Let's find the biaxial strain in the (0001) plane at which the Fermi velocity of PtSb (NiAs type) hits 8.20 ×10⁵ m/s, within 0.05 ×10⁵ m/s. We use VASP 6.6.1 with r2SCAN for each run. The list of possible settings is short: -2, -1, 0, +1 and +2 %. Nothing outside that list can be run.

The first run is at 0 %, and it gives 7.59 ×10⁵ m/s. That is too low, and from one run we can't tell which way to go. So we try -1 % as well, which gives 7.33 ×10⁵ m/s. From the last two runs, a linear estimate says about +2.3 %. We go to +2 %, as close as we can get, and the result is 8.20 ×10⁵ m/s. That falls within the tolerance, so we are done.